The target is a band gap of 5.15 eV ± 0.01 eV for KCl (rock salt). The biaxial strain in the (110) plane is varied and each setting is evaluated with PBEsol in FLEUR MaX-R8.1. Calculations are available only at the following settings: -2, -1, 0, +1 and +2 %.

The first setting, 0 %, yields 5.10 eV. The result is below the target. A single run does not indicate the direction, so -2 % is tested next, giving 5.15 eV. This meets the target of 5.15 eV within tolerance, and the search stops.